Among 12 crystals of space group P-4m2, one with an elastic constant C12 of 24.4 GPa, within 0.8 GPa, was sought. Each candidate was calculated in turn with LDA in GPAW 26.7.0.

Each candidate's mean nearest-neighbour distance, known from previous calculations, is shown in the table below.

```
candidate   mean nearest-neighbour distance (Å)
GaInAs2                                   2.493
GaInSb2                                   2.672
Ga3InSb4                                  2.647
CdHgS2                                    2.498
ZnCdTe2                                   2.643
InAlSb2                                   2.682
Al2AsP                                    2.384
Na2MgZnAs2                                2.709
GaInP2                                    2.406
BeHgS2                                    2.218
Al3GaSb4                                  2.634
ZnCdO2                                    2.023
```

Among crystals of space group P-4m2, earlier results had shown that the elastic constant C12 was mostly lower where the mean nearest-neighbour distance was larger. The candidates were picked with this in mind. For Na2MgZnAs2, the first candidate, the elastic constant C12 came out as 12.5 GPa. Too low, so the search moved to a smaller mean nearest-neighbour distance, choosing Al3GaSb4 at 2.634 Å. It gave 24.3 GPa. The search closed with Al3GaSb4, whose value of 24.3 GPa met the target of 24.4 GPa.